**Selection of a crystal by degree of spin polarisation near the Fermi level among crystals of space group P-6m2 that contain copper**

This section searches 13 crystals of space group P-6m2 that contain copper for a degree of spin polarisation near the Fermi level of 16 %, within 3 %. Calculations are done individually with Quantum ESPRESSO, using PBE.

The following table lists the candidates with their mean atomic masses, which are known beforehand.

| candidate | mean atomic mass (u) |
|---|---|
| Co2CuAg | 72.3 |
| NiCuPt2 | 128.1 |
| CoCuAg2 | 84.6 |
| Cr6CoCu | 54.3 |
| Co3Cu5Ru2 | 69.7 |
| CoCu3 | 62.4 |
| Ti6CoCu | 51.2 |
| Co2NiCu | 60.0 |
| CoCu6Pt | 79.4 |
| CoNi2Cu | 60.0 |
| V6CoCu | 53.5 |
| Ni2CuPt | 94.0 |
| V2CuAuTe4 | 109.1 |

The selection uses a trend from earlier results for crystals of space group P-6m2 that contain copper: where the mean atomic mass is higher, the degree of spin polarisation near the Fermi level is mostly higher. For V6CoCu, the first candidate, the calculated degree of spin polarisation near the Fermi level is 3 %. Since the value is below the target, CoCu3 is chosen next for its higher mean atomic mass of 62.4 u. It yields 50 %. A linear estimate from the last two results gives a mean atomic mass of roughly 56.0 u. The closest remaining candidate is Cr6CoCu (54.3 u), with a result of 16 %. The crystal therefore matches the target, and no further candidates are needed.